Pressure required for a target density in Ge7Sn (Cm)

The target is a density of 5.317 g/cm³ for Ge7Sn (Cm), within 0.007 g/cm³, and the setting to be found is the pressure. All runs use GFN1-xTB in tblite 0.8.0. Only the settings 0, 0.5, 1 and 2 GPa can be used for the calculations.

Starting at 1 GPa, the calculation gives 5.244 g/cm³.

The value so far is too low. Since pressure raises the density, the next run moves to 2 GPa, which gives 5.314 g/cm³. That is within the accepted range of the target, so the search finishes here.